This memo tracks a search: for ZnPbTe2 (P-6m2), what pressure brings the density to 6.379 g/cm³ within 0.020 g/cm³? Each run uses PBE+D3(BJ) in GPAW 26.7.0. Keep in mind that the calculations can only be done at 0, 0.5, 1 and 1.5 GPa.

The first run, at 1.5 GPa, gives 6.506 g/cm³. So far the result is too high. We know that pressure raises the density, so that points to 1 GPa as the next setting. It gives 6.389 g/cm³. The search ends here, since this is within the tolerance. Total: two runs.